The task is to find, among 10 crystals of space group P2_1/m, a crystal whose bulk modulus is 22.7 GPa within 5.0 GPa. We use PET-MAD-S 1.6+D3(BJ) in UPET 0.3.1 and calculate one candidate after the other. Earlier calculations give the volume per atom of each candidate, listed in the table below.

```
candidate  volume per atom (Å³)
HfTiN2Cl2                18.049
GeSn2N4                  15.133
Sb2SeSI2                 31.005
W2TeSe3                  22.032
Ge2SnN4                  13.633
MgCdI4                   40.155
Mo2TeSe2S                21.439
ZrS3                     20.834
AlB3P2N2                 13.127
TiS3                     18.404
```

Among crystals of space group P2_1/m, earlier results show the bulk modulus mostly falling as the volume per atom rises: a larger volume per atom usually means a lower bulk modulus. This guides the search.

We start with Mo2TeSe2S. Its bulk modulus is 34.8 GPa. Since we are above the target, we move to a larger volume per atom and try W2TeSe3, with a volume per atom of 22.032 Å³. This gives 42.4 GPa. W2TeSe3 does not follow the rule of thumb and moves us away from the target. The volume per atom is only a rough guide, so we carry on. Since we are above the target, we move to a larger volume per atom and try Sb2SeSI2, with a volume per atom of 31.005 Å³. This gives 20.2 GPa. This lies within the tolerance of the target, so we have found our crystal.